**The minimum optical phonon frequency of crystals of space group R3m: a targeted search**

The aim is to find, among 9 crystals of space group R3m, a crystal whose minimum optical phonon frequency is 52.96 cm⁻¹ to within 2.00 cm⁻¹. Candidates were calculated one after another using PET-MAD-S 1.6 in UPET.

The table below gives, for each candidate, the bulk modulus obtained in earlier calculations.

```
candidate    bulk modulus (GPa)
In4Sb2PN                   54.7
Zn7Se3S4                   68.4
Zr2HfNb2N5                224.2
Zn4HgS5                    69.8
TiWBC                     245.6
NbAuGeC                   123.3
Cd2Hg5Se7                  46.7
GePb5C4                    67.5
SnPb3Te2Se2                40.9
```

The selection is guided by earlier results for crystals of space group R3m: in these, a higher bulk modulus mostly goes with a higher minimum optical phonon frequency.

The search begins with In4Sb2PN, which gives 25.13 cm⁻¹. The value lies below the target. Zn4HgS5, whose bulk modulus is higher at 69.8 GPa, is therefore calculated next and gives 24.95 cm⁻¹. With Zn4HgS5, the result departed from the target despite the rule of thumb. Other factors besides the bulk modulus evidently play a part, and the search goes on. The next candidate is NbAuGeC, selected for its higher bulk modulus of 123.3 GPa, since the previous value was too low. Its result is 53.88 cm⁻¹. This crystal meets the target within the tolerance and is the one sought.